## Finding the biaxial strain in the (001) plane at which Ba2TiSnO6 (P4mm) reaches a target minimum direct gap

The question: at which biaxial strain in the (001) plane does the minimum direct gap of Ba2TiSnO6 (P4mm) reach 2.91 eV, within 0.01 eV? We answer it with PBE calculations in GPAW 26.7.0. The setting is limited to a fixed set. It can take -1, -0.5, 0, +0.5 and +1 %, and nothing in between.

Starting at 0 % gives 2.84 eV. The value is too low. We do not yet know the direction, so we try +0.5 %. This gives 2.77 eV. From the last two runs, a linear estimate gives about -0.50 %. The closest setting we can use is -0.5 %. This gives 2.90 eV. The result lies within the tolerance, so the search is over.